For AlN (wurtzite), we looked for the biaxial strain in the (0001) plane at which the maximum zone-centre phonon frequency without LO shift was 706.5 cm⁻¹, give or take 0.9 cm⁻¹. We ran PBEsol in the unnamed code at one setting after another. We could only run calculations at -0.75, 0, +0.75 and +1.5 %, so we limited the search to these settings.

At 0 %, the first calculation gave 712.4 cm⁻¹. The result was too high. With only one point we could not know which way to go, so a second run at +0.75 % followed. It gave 706.6 cm⁻¹. That result fell within the tolerance of the target, and we ended the search after two runs.